**Screening crystals of four elements for a given band gap**

Here we search 14 crystals of four elements for a band gap of 2.1 eV within 0.1 eV. We run RPBE calculations in ABINIT, one candidate after the other. The crystal structures were relaxed beforehand with a different method, r2SCAN.

For every candidate we already know the mean atomic mass, as the following table shows.

```
candidate   structure  mean atomic mass (u)
W4MoAs4C         P3m1                 114.3
TaW2Mo3C6        P3m1                  75.7
MgZn2CdO4        P3m1                  41.4
Ti2SnPbO6      P4/mmm                  51.8
NbW2Mo3C6        P3m1                  68.4
SrTi2SnO6      P4/mmm                  39.8
Ti2PdPtSi2     Pmn2_1                  75.6
Ba2ZrTiO6        Pmm2                  51.0
K4ZnAsP           R3m                  46.8
K2SeBr3Cl3        R3m                  55.9
ZrTiPd2Sn2      P-4m2                  98.2
Ag5PS4Cl2        Amm2                  64.1
Ti3ZnCdO8         R3m                  34.6
ZrTeH2O6          R-3                  31.7
```

Among crystals of four elements, a higher mean atomic mass has mostly gone with a smaller band gap in earlier results. This tells us where to look first.

The first candidate is Ag5PS4Cl2, and its band gap comes out as 1.5 eV.

To bring the result up, we pick a crystal with a lower mean atomic mass, namely Ba2ZrTiO6 at 51.0 u. The calculation gives 2.5 eV.

A linear estimate from the last two results points to a mean atomic mass near 56.2 u. The closest remaining candidate is K2SeBr3Cl3 (55.9 u), which gives 2.1 eV.

This crystal is the one we were looking for, since its result lies within the tolerance of the target.